**Adjusting biaxial strain in the (001) plane to reach a set volume per atom for Ba2CaB2O6 (C2/m)**

Calculations with PET-OMAD-S in UPET 0.3.1 are used to find the biaxial strain in the (001) plane at which the volume per atom of Ba2CaB2O6 (C2/m) equals 13.45 Å³ to within 0.02 Å³. Runs can only be made at the following settings: -3, -2, -1 and 0 %.

Run 1 at 0 %: 13.58 Å³. The result so far is too high, and stretching a crystal usually gives it more volume. On that basis the search continues with -2 %, which returns 13.36 Å³.

Fitting a straight line to the last two results puts the target near -1.2 %. A run at -1 %, the nearest available setting, yields 13.46 Å³. This is within tolerance of the target, and the search ends.